The aim was to find the thickness of a film with (11-20) faces at which the surface energy of CdGeN2 (R3m) came to 0.56 J/m², within 0.01 J/m². The runs used PBE in Quantum ESPRESSO. Only a fixed set of settings was available for the simulations: 5, 6.7, 8.4 and 10 Å.

At 5 Å, the starting point, the result was 0.75 J/m². The first run had used the setting at one end of the range, and its value came out too high. That left only settings on one side, so the next run used 6.7 Å, which gave 0.56 J/m². At 6.7 Å, with 0.56 J/m², the target of 0.56 J/m² was met. The search took two runs.